The aim here is to find the pressure at which the density of NaYGe2O6 (P4/mmm) reaches 5.87 g/cm³, within 0.02 g/cm³. Calculations with PBEsol in VASP 6.6.1 provide the answer. Runs are available at 0, 4, 8 and 16 GPa and at no other settings.

At 0 GPa, the opening run comes out at 5.65 g/cm³. It is known that pressure raises the density. Since the value found so far is too low, the search shifts accordingly to 4 GPa, where the result is 5.76 g/cm³. A straight line through the last two runs reaches the target at about 8.0 GPa. The nearest available setting is 8 GPa, which gives 5.87 g/cm³. That falls inside the tolerance, which brings the search to a close.